## Locating a desired band gap among crystals that contain zinc

To find a crystal among 12 crystals that contain zinc with a band gap of 1.70 eV to within 0.10 eV, sequential HSE06@PBE calculations were carried out in GPAW. The geometries were taken from an earlier relaxation with PBEsol.

The following table contains the mean atomic mass of all candidates, which was known in advance.

```
candidate    structure  mean atomic mass (u)
MgZn3O4          Pm-3m                  35.6
MgZn5O6             C2                  37.3
Zn2CdHgSe4          Pm                  95.0
ZnIn2S4         spinel                  60.5
Zn2BeHgTe4          C2                 106.3
ZnCO3             R-3c                  25.1
K4ZnP2            R-3m                  40.5
Zn3CdHg2Se6         Cm                  98.6
CdZnS2             R3m                  60.5
Zn3CdSe3S          R3m                  72.2
Zn7HgTe2Se6       Amm2                  86.7
Li2ZnGeO4         C2/m                  27.0
```

For crystals that contain zinc, earlier results indicated that the band gap was mostly smaller when the mean atomic mass was higher. The choice of candidates followed this trend.

For Zn3CdHg2Se6, calculated first, the band gap came out as 1.08 eV.

As the result was too low, Zn7HgTe2Se6 followed, with a lower mean atomic mass of 86.7 u. It gave 1.62 eV.

This value fell within the tolerance, so the crystal was accepted and the search was concluded.